Candidates: 15 crystals of space group P-43m that contain germanium. Target elastic constant C12: 62 GPa, within 2 GPa. Method: MACE-MPA-0 in MACE 0.3.16, one candidate at a time. Earlier calculations supply the mean nearest-neighbour distance for each candidate. The table below gives them.

```json
[
  {"candidate": "Ge7Sn", "mean nearest-neighbour distance (Å)": 2.51},
  {"candidate": "Hf4GeSn3", "mean nearest-neighbour distance (Å)": 2.69},
  {"candidate": "Ta4GeC3", "mean nearest-neighbour distance (Å)": 2.16},
  {"candidate": "Si3Ge5", "mean nearest-neighbour distance (Å)": 2.42},
  {"candidate": "GePb4C3", "mean nearest-neighbour distance (Å)": 2.40},
  {"candidate": "SiGe7", "mean nearest-neighbour distance (Å)": 2.44},
  {"candidate": "Ge5Sn3", "mean nearest-neighbour distance (Å)": 2.56},
  {"candidate": "Ge3Sn5", "mean nearest-neighbour distance (Å)": 2.69},
  {"candidate": "W4GeC3", "mean nearest-neighbour distance (Å)": 2.12},
  {"candidate": "Ge4SnPb3", "mean nearest-neighbour distance (Å)": 2.71},
  {"candidate": "GeSn4C3", "mean nearest-neighbour distance (Å)": 2.29},
  {"candidate": "Si7Ge", "mean nearest-neighbour distance (Å)": 2.38},
  {"candidate": "Zr3Ge4Sn", "mean nearest-neighbour distance (Å)": 2.66},
  {"candidate": "GeSn3Pb4", "mean nearest-neighbour distance (Å)": 2.84},
  {"candidate": "Ge7C", "mean nearest-neighbour distance (Å)": 2.22}
]
```

Earlier results for crystals of space group P-43m that contain germanium show a trend. Those with a larger mean nearest-neighbour distance mostly have a lower elastic constant C12. This guides the choice.

GePb4C3 is calculated first. It gives 56 GPa. The result falls short of the target. So the search moves to a smaller mean nearest-neighbour distance, picking GeSn4C3 (2.29 Å). The result is 85 GPa. Fitting a straight line to the last two points gives a mean nearest-neighbour distance of about 2.38 Å. Si7Ge, at 2.38 Å, is the nearest match left. It yields 63 GPa. This is the crystal sought. The search ends after three runs.